Screening crystals that contain nitrogen by minimum direct gap

We ask which of 9 crystals that contain nitrogen has a minimum direct gap of 2.25 eV, within 0.10 eV. We compute the minimum direct gap for one candidate at a time with DSH in VASP 6.6.1. Before computing these properties, we relaxed each structure with PBEsol. We list the candidates together with their known mean atomic masses.

| candidate | structure | mean atomic mass (u) |
|---|---|---|
| YSc2InN4 | P2/m | 43.71 |
| Al2GaN3 | Imm2 | 27.62 |
| Sc2AlInN4 | P2/m | 35.97 |
| GaBN2 | P3m1 | 27.14 |
| ScAlN2 | Pmc2_1 | 24.99 |
| Sc2GaInN4 | P2/m | 41.31 |
| Zr2N2O | I4/mmm | 45.29 |
| ScInN2 | Pmma | 46.95 |
| ScGaN2 | Pmc2_1 | 35.67 |

In earlier results for crystals that contain nitrogen, a higher mean atomic mass usually accompanies a smaller minimum direct gap. Candidates are chosen with this in mind.

Our first candidate, ScAlN2, yields 3.63 eV. Since the value is above the target, we try ScGaN2, with a higher mean atomic mass of 35.67 u. This gives 4.00 eV. Contrary to the trend, ScGaN2 takes us further from the target. This shows that the mean atomic mass does not decide everything. We continue. Since the value is above the target, we try Zr2N2O, with a higher mean atomic mass of 45.29 u. This gives 3.71 eV. This exceeds the target. The next candidate has a higher mean atomic mass. We choose ScInN2, with 46.95 u, which yields 2.29 eV. This crystal is therefore the one sought, and the search ends.